Strain along [110] under uniaxial stress needed for a chosen volume per atom in ScInN2 (P4/mmm)

At which strain along [110] under uniaxial stress does the volume per atom of ScInN2 (P4/mmm) reach 11.748 Å³, within 0.005 Å³? We answer this with LDA calculations in CP2K. The search is limited to -1, -0.5, 0, +0.5 and +1 %. Runs at other settings are not possible.

The first run, at -0.5 %, gives 11.666 Å³. So far the result is too low. We know that stretching a crystal usually gives it more volume. This points to +0.5 %, which gives 11.718 Å³. The linear estimate is about +1.08 %. We use +1 %, the nearest setting, and obtain 11.745 Å³. The result meets the tolerance. We stop here.